The search described below seeks the biaxial strain in the (001) plane at which ZrTiO4 (I-4m2) has a volume per atom of 12.761 Å³, within 0.010 Å³, with every run done with PBEsol+D3(BJ)-ATM in the unnamed code. Runs are available at -1, 0, +1 and +2 % and at no other settings, which means the setting in question can only be one of these.

The first run, at 0 %, gives 12.596 Å³. It is known that stretching a crystal usually gives it more volume. With the current value too low, this pointed the search toward +1 %, and the run there gave 12.676 Å³. Drawing a straight line through the two most recent points puts the target at roughly +2.1 %, and the run at +2 %, the nearest available setting, yields 12.767 Å³. This satisfies the tolerance, and the search is complete.